Finding the pressure that gives CaS (rock salt) a chosen band gap

At which pressure does the band gap of CaS (rock salt) come to 1.932 eV, within 0.008 eV? This is answered with calculations using LDA in VASP 6.6.1. The choice is limited to 0, 1, 2 and 4 GPa, because runs were possible only at these settings.

The search begins at 0 GPa, and the result there is 1.974 eV.

With the first run at the limit of the range and its value too high, only the settings on the far side were left to try. 1 GPa came next and gave 1.933 eV.

The result lies close enough to 1.932 eV to count as a match, and the search stopped here.